This section reports on a search for the pressure at which Ba3Ti2SnO9 (P4/mmm) attains a lattice parameter c of 12.01 Å, with a tolerance of 0.02 Å. All runs use MACE-MPA-0 in MACE 0.3.16. Calculations can be carried out only at the following settings: 0, 4, 8 and 16 GPa.

The initial run was made at 0 GPa and produced 12.20 Å. It is established that pressure usually shortens the lattice parameters. Given that the value so far is too high, the next setting to examine is 4 GPa, and its result is 12.11 Å. On a straight-line estimate through the last two results, the target lies at about 8.4 GPa. The next run was therefore made at 8 GPa, the nearest possible setting, and gave 12.02 Å. The search is therefore complete, having required three runs in total.